This record addresses the following question: at which share of Zn replaced by Mg does the mean nearest-neighbour distance of ZnTe (zinc blende) reach 2.721 Å, within 0.008 Å? The answer is determined by calculations with r2SCAN in VASP. Results exist for the settings 0, 25, 50, 75 and 100 % only. Intermediate settings were not computed.

A first calculation at 0 % gives 2.647 Å. A value that is too low at the outermost setting leaves only one direction open. This was the outcome of the first run, and the search continued with 50 %, which gave 2.698 Å. From the last two points, a linear estimate puts the target at roughly 73 %. The nearest setting is 75 %, where the result is 2.720 Å. As the result falls within the tolerance, the search is complete.